### Search among crystals of space group P6_3mc for a specified maximum zone-centre phonon frequency without LO shift

Which of 10 crystals of space group P6_3mc has a maximum zone-centre phonon frequency without LO shift of 319.52 cm⁻¹, within 20.00 cm⁻¹, was determined by calculating the maximum zone-centre phonon frequency without LO shift of the candidates one by one with PBEsol in GPAW.

For each candidate, the bulk modulus obtained in earlier calculations is summarized in the table below.

```
candidate  bulk modulus (GPa)
CaAlPO                     81
ZnHgS2                     66
CaAlSbO                    57
Hg2SeS                     55
ZnS                        80
CaAlAsO                    72
CaAlBiO                    51
SiC                       223
KSnP                       32
KSnBi                      22
```

Among crystals of space group P6_3mc, a higher bulk modulus has been found in earlier results to go mostly with a higher maximum zone-centre phonon frequency without LO shift, and the selection was guided accordingly.

The calculation for CaAlSbO, chosen as the first candidate, yielded 755.99 cm⁻¹. The value being above the target, the next candidate was KSnBi, which has a lower bulk modulus (22 GPa). It gave 152.16 cm⁻¹. A straight line through the last two results put the target at a bulk modulus of about 32 GPa. Of the candidates left, KSnP came nearest, at 32 GPa, and gave 311.39 cm⁻¹. With this value, the crystal sought was found, and no further candidates were examined.